To find the biaxial strain in the (0001) plane at which Mg2AsI (R3m) had a maximum zone-centre phonon frequency without LO shift of 340.9 cm⁻¹, within 1.0 cm⁻¹, a series of PBEsol calculations was run in VASP 6.6.1. The calculations were restricted to the settings -3, -1.5, 0, +1.5 and +3 %, and no other values were accessible.

At +3 %, the first run gave 337.1 cm⁻¹. Since the first run was at the limit of the range and gave too low a value, every remaining candidate lay on one side of it. The following run used 0 % and returned 344.1 cm⁻¹.

A straight line through the last two runs reached the target at about +1.4 %. The nearest available setting was +1.5 %, which gave 340.3 cm⁻¹. This met the target within the tolerance, which concluded the search.